Calculations (PET-OMat-S+D3(BJ), UPET) are used to find at which biaxial strain in the (0001) plane the strain normal to the plane of Mo2Se3S (P-3m1) equals −0.639 %, to within 0.080 %. Runs are possible only at the following settings: -1.6, -0.8, +0.8 and +1.6 %.

Run 1, at −1.6 %: 0.845 %.

The value so far is too high. Since a crystal that is stretched in a plane usually gets thinner across it, the next setting was taken on the side this indicates: −0.8 %, which gave 0.413 %.

The linear estimate is about +1.15 %. Nearest setting: +0.8 %. Result: −0.419 %.

The last step went the right way but not far enough, so +1.6 % is tried next. It gives −0.831 %.

The results for the neighbouring settings +0.8 % and +1.6 % enclose the target of −0.639 %, but neither lies within the tolerance, so no suitable setting was found. The nearer of the two is +1.6 %, which gave −0.831 %. Interpolating linearly, the target is reached at about +1.23 %.